I looked for a volume per atom of 20.60 Å³, within 0.40 Å³, among 14 crystals of space group P4/mmm. Each candidate was calculated in turn, using PBEsol in VASP.

The table lists the mean atomic mass of each candidate. These values were known beforehand.

| candidate | mean atomic mass (u) |
|---|---|
| AlCu2Rh | 64 |
| Ba3HfTi2O9 | 55 |
| AlCd7 | 102 |
| CaMgO2 | 24 |
| Mn6NiPtN2 | 61 |
| In4Ni3Ag | 93 |
| TaAl2Co | 73 |
| LiMgH2 | 8 |
| CaMg2PN | 27 |
| Cs2GaTlCl6 | 75 |
| PtIrW6 | 186 |
| ZnCoTe2 | 95 |
| Ba2TaVO6 | 60 |
| MgAg5P | 85 |

Earlier results for crystals of space group P4/mmm show that those with a higher mean atomic mass mostly have a larger volume per atom. I used that to pick the next candidate.

In4Ni3Ag came first, with a result of 15.99 Å³.

That falls short. A crystal with a higher mean atomic mass should help, so I ran AlCd7, whose mean atomic mass is 102 u. It gave 20.65 Å³.

This one fits, so I stopped here.